The target is a maximum atomic spin moment of 4.29 μB, within 0.20 μB, among 10 crystals of three elements. Each candidate's maximum atomic spin moment is calculated in turn with PBE+U in VASP 6.6.1.

Previous calculations provide the volume per atom for all candidates, as follows:

```
candidate            volume per atom (Å³)
CaV3O6 (R3m)                         10.9
CaEu4O5 (I4/m)                       16.6
Mn3Zn5O8 (Cm)                        13.0
FePbF4 (I4/mcm)                      15.9
Eu3MoC7 (Cmcm)                       15.3
Y4CoO7 (P-1)                         13.4
K2Mn6O7 (P4_2/mnm)                   14.8
Eu3Y2Bi3 (P6_3/mcm)                  33.5
EuZnAs (P2_13)                       25.7
GdGa7Cu3 (R-3c)                      16.9
```

Earlier results for crystals of three elements show that those with a larger volume per atom mostly have a larger maximum atomic spin moment. I used this to choose the candidates. First candidate: CaV3O6, giving 1.71 μB. Below the target. CaEu4O5 has a larger volume per atom, 16.6 Å³, and gives 6.72 μB. The linear estimate from the last two results is a volume per atom of about 13.8 Å³. The closest remaining candidate is Y4CoO7, at 13.4 Å³, giving 2.58 μB. A linear estimate through the last two results puts the volume per atom at about 14.7 Å³. The nearest remaining crystal, K2Mn6O7 at 14.8 Å³, gives 4.56 μB. The search is finished without a match. Going by the results so far and the rule that guided the search, the volume per atom of the wanted crystal should lie between 13.4 Å³ and 14.8 Å³, and none of the untried candidates lies in that range. The closest result was that of K2Mn6O7, at 4.56 μB. This took four runs in total.